Calculations with r2SCAN in the unnamed plane-wave code search 13 crystals that contain magnesium for a maximum zone-centre phonon frequency without LO shift of 473.4 cm⁻¹, within 20.0 cm⁻¹. One candidate is calculated at a time.

The following table shows the volume per atom for each candidate, taken from earlier calculations.

```
candidate   structure  volume per atom (Å³)
LiMgSb         P4/nmm                 21.53
MgBePb2As4        I-4                 26.13
MgCdSi2P4         I-4                 21.04
MgZnS2          I-42d                 21.10
Ba2MgTeO6       Fm-3m                 13.47
Mg2Zn2CdS5       Imm2                 21.88
MgPb2TeO6       Fm-3m                 12.73
Mg2TeSe           R3m                 29.89
MgSnB2O6          R-3                  9.59
Mg4Te3S            Cm                 30.66
MgCd3Se2S2       P3m1                 26.40
MgGeSb2         I-42d                 31.43
Mg2SiGeN4          Pc                 11.15
```

Among crystals that contain magnesium, a larger volume per atom mostly goes with a lower maximum zone-centre phonon frequency without LO shift, according to earlier results. The search made use of this.

1. First, Mg2Zn2CdS5 is tried. It gives a maximum zone-centre phonon frequency without LO shift of 397.1 cm⁻¹.
2. The value is too low. The search moves to a smaller volume per atom. MgCdSi2P4, with 21.04 Å³, gives 479.4 cm⁻¹.

This is the crystal that was looked for. No further crystals were checked.